To find which of 11 crystals of space group C2/c reaches a band gap of 2.38 eV within 0.20 eV, the candidates are calculated one after another with GPAW at the HSE06@PBE level. The crystal structures used here had previously been relaxed with PBE.

The following table records the mean atomic mass, already known for every candidate.

| candidate | mean atomic mass (u) |
|---|---|
| Pb3TeSe2 | 151.19 |
| Li6Hf2S7 | 41.54 |
| NaLiGe2 | 43.80 |
| BaS2 | 67.15 |
| Li2HfO3 | 40.06 |
| ZnGeO3 | 37.20 |
| Zn3P2O8 | 29.70 |
| K3GaP2 | 41.49 |
| CO2 | 14.67 |
| CsGaS2 | 66.69 |
| Na2PbO2 | 57.04 |

Earlier results for crystals of space group C2/c show that those with a higher mean atomic mass mostly have a smaller band gap, and this trend guided the choice of candidates. Beginning with Zn3P2O8, one obtains a band gap of 5.30 eV. As the result exceeds the target, the search turns to a crystal with a higher mean atomic mass, namely BaS2 (67.15 u), and obtains 2.60 eV. The value lies above the target, which points to a candidate whose mean atomic mass is higher. For Pb3TeSe2, with 151.19 u, the result is 0.86 eV. Taken together, the results obtained so far and the rule that guided the search place the desired crystal at a mean atomic mass between 67.15 u and 151.19 u, yet none of the untried candidates falls within that window. The closest value came from BaS2, at 2.60 eV.